The aim here is to find the biaxial strain in the (001) plane at which MgGe2SnN4 (Cm) has an in-plane stress of 2.57 GPa, to within 0.50 GPa, using PBEsol in VASP. We can run calculations at -2.4, -1.2, +1.2 and +2.4 %, and at no other settings.

The search begins at +2.4 %, with a result of 4.73 GPa. So far the value is too high. Since more stretching needs more tensile stress, the next run moves to the side that this points to, with -1.2 %, and gives -2.63 GPa. A linear estimate through the two most recent results points to about +1.3 %. At +1.2 %, the nearest setting available, we get 2.45 GPa. With the result inside the tolerance around the target of 2.57 GPa, the search is complete.